Which of 12 crystals that contain strontium has a volume per atom of 11.95 Å³, within 0.20 Å³? We calculate the volume per atom with LDA in the unnamed code, one candidate at a time.

We know the mean atomic mass of all candidates in advance, as the table below shows.

| candidate | mean atomic mass (u) |
|---|---|
| SrCaPb2O6 (I-42m) | 63.8 |
| SrCaZrTiO6 (P-42_1m) | 36.3 |
| Sr2TiSnO6 (P4mm) | 43.8 |
| SrBiAsO6 (P312) | 51.9 |
| SrEuTi2O6 (I-42m) | 43.1 |
| Sr2HfNbO6 (P4/mmm) | 54.3 |
| BaSrHf2O6 (Fm-3m) | 67.8 |
| Sr2HfSnO6 (I4/m) | 56.8 |
| BaSrTi2O6 (Amm2) | 41.7 |
| Ba2SrCaTi4O12 (I4/mmm) | 39.3 |
| Sr2Cu3Cl2O4 (I4/mmm) | 45.5 |
| SrTaNiAs2 (I-4m2) | 95.4 |

Earlier results for crystals that contain strontium show that those with a higher mean atomic mass mostly have a larger volume per atom. This guides the choice of candidates. We take Sr2TiSnO6 first and obtain a volume per atom of 12.27 Å³. This result is too high, so we turn to a crystal with a lower mean atomic mass: BaSrTi2O6, whose mean atomic mass is 41.7 u. It gives 11.85 Å³. This crystal matches the target 11.95 Å³ and ends the search after two runs.